The aim was an electron affinity of 3.513 eV for Al2CS (R3m), with a tolerance of 0.050 eV, reached by varying the thickness of a film with (11-20) faces. All runs were done in VASP 6.6.1 at the HSEsol level. The geometries used here came from an earlier relaxation with PBE. Runs were available for 3.5, 6.9, 10.4 and 13.8 Å, and only for these.

The search began at 10.4 Å, which gave 3.631 eV. A second run was made at 13.8 Å, because the value was too high and one run did not show the direction. This run gave 3.695 eV. The previous step led away from the target, so a run at 6.9 Å, on the opposite side, followed, giving 3.496 eV. The search ended here, since the result was within the tolerance.